The search concerned MgCd4HgSe6 (Cm): at which share of Se replaced by S would its band gap be 1.74 eV, within 0.03 eV? It was carried out with LAK in VASP. Before these calculations, the structures had been relaxed with a different method, r2SCAN. Calculations could be performed at 0, 33.3, 50, 83.3 and 100 %, and at these settings alone.

The value obtained in the first run, at 100 %, was 1.81 eV. The first run used the extreme setting at one end of the available range, and its value was already too high. Only settings on one side of it could therefore bring the value down, and the next run used 50 %, which gave 1.46 eV. A straight line through the last two runs reached the target at about 90 %. The nearest available setting was 83.3 %, which gave 1.74 eV. This lay within the tolerance of the target, and the search ended there after three runs.